At which biaxial strain in the (001) plane does the volume per atom of TiO2 (Fd-3m) reach 24.28 Å³, within 0.01 Å³? Calculations with PET-OMAD-S in UPET 0.3.1 are used to answer this question. Calculations are available only at the following settings: 0, +0.75, +1.5 and +2.25 %.

Starting at 0 % gives a value of 24.09 Å³. It is well established that stretching a crystal usually gives it more volume. As the current result was too low, the setting +0.75 % was the sensible next choice, and it returned 24.16 Å³. The two latest results, joined by a straight line, suggest about +2.04 %. At +2.25 %, the closest available value, the calculation gives 24.28 Å³. This meets the target within the tolerance, and three runs were needed in all.

The following table summarises each of these runs in turn, from the first to the last.

| strain (%) | volume per atom (Å³) |
|---|---|
| 0 | 24.09 |
| 0.75 | 24.16 |
| 2.25 | 24.28 |